At what biaxial strain in the (001) plane does the mean nearest-neighbour distance of NaCuO (I4/mmm) reach 1.9801 Å within 0.0020 Å? Runs with SevenNet-0 in SevenNet 0.13.0 settle this. Calculations are available only at -3.6, -2.4, -1.2 and 0 %, so the answer must be chosen from these settings.

The search begins at 0 % with a value of 2.0250 Å. It is known that stretching a crystal usually moves its atoms apart. The present value is too high, so the search moves to −1.2 % and obtains 2.0114 Å. The last two points, joined by a straight line, meet the target at roughly −4.0 %. The closest available setting is −3.6 %, with a result of 1.9803 Å. The result is within the tolerance, which ends the search after three runs.

The table that follows gives each run in turn, from first to last.

| strain (%) | mean nearest-neighbour distance (Å) |
|---|---|
| 0 | 2.0250 |
| −1.2 | 2.0114 |
| −3.6 | 1.9803 |